I want to find which of 13 crystals of space group Cmmm has a volume per atom of 10.8 Å³, within 0.2 Å³. I calculate the volume per atom for one candidate at a time with SevenNet-l3i5 in SevenNet 0.13.0.

I list the known mean atomic mass of every candidate here:

| candidate | mean atomic mass (u) |
|---|---|
| ZrHf2SnO8 | 58 |
| FeWMoB2 | 71 |
| ZrHf2C3 | 81 |
| Hf2SiGeO8 | 49 |
| Zr2VWO8 | 45 |
| NbRe3 | 163 |
| Lu2YAl3O9 | 44 |
| CoWMoB2 | 72 |
| TiTeO4 | 40 |
| NbV2W3 | 124 |
| VRuO4 | 36 |
| ZrHfSi2O8 | 38 |
| TiV | 49 |

For crystals of space group Cmmm, earlier results suggest that when the mean atomic mass is higher, the volume per atom is mostly larger as well. That guides my next pick.

Starting with TiTeO4, I get a volume per atom of 12.4 Å³.

That is too high, so next is a crystal with a lower mean atomic mass: VRuO4, at 36 u. It gives 10.7 Å³.

Close enough to 10.8 Å³. This is the one.